Which of these 8 films that contain ruthenium has a surface energy of 3.5 J/m², within 0.1 J/m²? I calculate the surface energy one candidate at a time, with PBE in VASP 6.6.1. I start from the mean nearest-neighbour distances calculated earlier for each candidate.

```
candidate          crystal structure   film  mean nearest-neighbour distance (Å)
AgRu(11-20)                  WC type  4.0 Å                                 2.55
Ni2Ru2SiGe(11-20)               P3m1  8.2 Å                                 2.43
IrRu(001)                       Pmmn  4.7 Å                                 2.59
ZnRuB4(110)                     Pmm2  9.8 Å                                 1.83
CoRu(10-10)                    P-3m1  4.6 Å                                 2.47
RuOsAs4(110)                    P2/m  5.3 Å                                 2.43
Ru2N(11-20)                     R-3m  4.1 Å                                 1.86
CoIrRu(100)                     Imm2  6.7 Å                                 2.53
```

Previous results for films that contain ruthenium link mean nearest-neighbour distance and surface energy. Those with a larger mean nearest-neighbour distance mostly have a higher surface energy, and I choose on that basis.

The first calculation, for Ni2Ru2SiGe(11-20), gives 1.5 J/m².

That is below the target. Next is IrRu(001), with a larger mean nearest-neighbour distance of 2.59 Å. Result: 3.5 J/m².

This crystal fits, which ends the search.